Calculations with EAM (LAMMPS) are used to find the pressure that brings the volume per atom of Al2CoNi (P4/mmm) to 11.49 Å³, within 0.02 Å³. Calculations are available only at the following settings: 0, 1.5, 3, 4.5 and 6 GPa.

Starting at 0 GPa, the calculation returns 11.58 Å³.

The current value is too high. Since pressure lowers the volume per atom, the next run uses 3 GPa and gives 11.37 Å³.

From a straight line through the last two runs, the target lies at about 1.3 GPa. The run at 1.5 GPa, the closest available setting, gives 11.48 Å³.

This meets the target of 11.49 Å³ within tolerance, and the search stops.